**Finding a crystal with a set formation energy among crystals that contain tantalum**

This section searches 14 crystals that contain tantalum for a formation energy of -2.52 eV/atom, within 0.10 eV/atom. Each candidate is calculated in turn with r2SCAN in VASP.

Earlier calculations give the mean nearest-neighbour distance for every candidate. They are listed below.

| candidate | structure | mean nearest-neighbour distance (Å) |
|---|---|---|
| YTaPb2O6 | Pmm2 | 2.06 |
| TaNb2PO10 | Pm | 1.77 |
| TaNbN | P31m | 2.15 |
| Ba2TaOsO6 | P4/mmm | 2.16 |
| TaTl3S4 | I-43m | 2.61 |
| TaO2 | I4_1/amd | 2.01 |
| TaAl6W | P4/mmm | 2.70 |
| Zr3Ta2Si3 | P6_3/mcm | 2.71 |
| Ba3Ti2TaO9 | P4/mmm | 2.16 |
| Sc2TaNbO8 | P1 | 1.94 |
| Ta2Br | C2/m | 2.68 |
| Ta2Ag | Fmmm | 2.81 |
| Ta2NbMoP4 | Pmm2 | 2.50 |
| TaNb3Ga4O16 | C2 | 1.92 |

Within crystals that contain tantalum, the formation energy is mostly higher where the mean nearest-neighbour distance is larger. This rule from earlier results directs the search. The first candidate is TaAl6W. Its formation energy comes out as -0.26 eV/atom. Too high a value calls for a smaller mean nearest-neighbour distance. The next candidate is YTaPb2O6, at 2.06 Å. The result is -2.56 eV/atom. The result matches the target of -2.52 eV/atom within the tolerance. The search ends with this crystal.